**Which biaxial strain in the (001) plane gives Sb2S3 (Pnma) the wanted volume per atom**

This search looks for the biaxial strain in the (001) plane at which the volume per atom of Sb2S3 (Pnma) comes to 26.0 Å³, within 0.1 Å³, using rVV10 in VASP. Only the settings 0, +1.5, +3 and +4.5 % are available for runs.

We start at +4.5 % and obtain 26.9 Å³. The current result is too high, and stretching a crystal usually gives it more volume. The next run therefore uses +1.5 % and yields 26.0 Å³. The target of 26.0 Å³ is met within the tolerance, so no further run is needed.